Matching a target maximum zone-centre phonon frequency without LO shift within crystals that contain copper

We screen 10 crystals that contain copper for a maximum zone-centre phonon frequency without LO shift of 351 cm⁻¹, allowing 20 cm⁻¹, with sequential SevenNet-0+D3(BJ) calculations in SevenNet.

We list the volume per atom of all candidates, taken from earlier calculations, in the table below.

| candidate | structure | volume per atom (Å³) |
|---|---|---|
| ScAlCu2O4 | C2/m | 11.4 |
| CuPbH12N2O6 | P-1 | 8.0 |
| ZrCuMoO6 | P4_2nm | 11.8 |
| ZrCuTeO6 | P4_2nm | 11.9 |
| ScGa2Cu3O6 | C2/m | 11.7 |
| AlInCu2O4 | Imm2 | 12.0 |
| CuAgCl2 | P-4m2 | 22.1 |
| Cu2HgGeS4 | I-42m | 19.7 |
| Li2CuO2 | Immm | 9.6 |
| BaSrCuO3 | Imm2 | 15.9 |

The choice of candidates follows a trend seen in earlier results for crystals that contain copper. In these, a larger volume per atom usually comes with a lower maximum zone-centre phonon frequency without LO shift. ScGa2Cu3O6 comes first, with a calculated maximum zone-centre phonon frequency without LO shift of 696 cm⁻¹. This is too high, so we turn to a crystal with a larger volume per atom: AlInCu2O4, with a volume per atom of 12.0 Å³, gives 743 cm⁻¹. The rule of thumb fails for AlInCu2O4, whose result lies further from the target. The volume per atom alone thus does not determine the result, and we continue. To bring the value down, we move to BaSrCuO3, which has a larger volume per atom (15.9 Å³). Its result is 482 cm⁻¹. A larger volume per atom should lower the result, so we calculate Cu2HgGeS4, with 19.7 Å³, and find 355 cm⁻¹. With this result inside the tolerance, the search identifies this crystal and concludes after four runs.